The aim is to find, among 10 crystals that contain calcium, a crystal whose density is 5.9 g/cm³ to within 0.1 g/cm³. Candidates are calculated one after another using MACE-MPA-0 in MACE 0.3.16. The table below gives the known mean atomic mass for every candidate.

| candidate | mean atomic mass (u) |
|---|---|
| CaCd3C4O12 (P-1) | 30.9 |
| Ca2ZrTaO6 (P4/mmm) | 44.8 |
| Ca3AsPO8 (R3m) | 27.2 |
| Ca2TiTaO6 (P4/mmm) | 40.5 |
| SrCaFeBiO6 (F-43m) | 48.9 |
| Ca2PdO3 (Immm) | 39.1 |
| CaMg4Sc (P-6m2) | 30.4 |
| Ca3MnO4 (Pm-3m) | 29.9 |
| CaHf2PbO6 (P4/mmm) | 70.0 |
| CaZn5CdNi5 (P3m1) | 64.4 |

In earlier results for crystals that contain calcium, the mean atomic mass and the density mostly rise together, so that a higher mean atomic mass tends to accompany a higher density. This informs the choice of candidate. The search starts with Ca3MnO4, and the result is 3.7 g/cm³. The value lies below the target. Moving to a higher mean atomic mass, the next choice is Ca2ZrTaO6 (mean atomic mass: 44.8 u), with the result 5.5 g/cm³. On a linear estimate from the last two results, a mean atomic mass of roughly 48.1 u is required. The nearest remaining candidate is SrCaFeBiO6, at 48.9 u, which yields 5.9 g/cm³. This candidate satisfies the target within the tolerance, which completes the search after three runs.